Which of these 11 crystals of three elements has a formation energy of -1.64 eV/atom, within 0.08 eV/atom? We calculate the formation energy one candidate at a time with PBE in the unnamed code. Earlier calculations give the mean nearest-neighbour distance of each candidate. The table below lists them.

| candidate | structure | mean nearest-neighbour distance (Å) |
|---|---|---|
| InAu7O4 | C2/m | 2.094 |
| VMoN2 | P6_3/mmc | 2.094 |
| V3MoO8 | Cm | 1.846 |
| MnNi2Sb | Heusler | 2.626 |
| TiNbMo2 | Imm2 | 2.720 |
| W2MoSn6 | C222 | 2.917 |
| HfGe3O8 | I4/mmm | 2.117 |
| NbVSi2 | Pmmm | 2.555 |
| Cr2GeO4 | spinel | 2.045 |
| Si2GeC | P6_3mc | 2.050 |
| Ga3As2P | I-4m2 | 2.443 |

For crystals of three elements, earlier results point to a pattern: when the mean nearest-neighbour distance is larger, the formation energy is mostly higher as well. We choose candidates with that in mind.

The first calculation, for V3MoO8, gives a formation energy of -2.21 eV/atom.

Since that is too low, we choose InAu7O4, with a larger mean nearest-neighbour distance of 2.094 Å, and obtain -0.02 eV/atom.

Above the target, so a smaller mean nearest-neighbour distance is next: Cr2GeO4 with 2.045 Å. Result: -1.60 eV/atom.

That matches the target -1.64 eV/atom within the tolerance, so this is the crystal we wanted.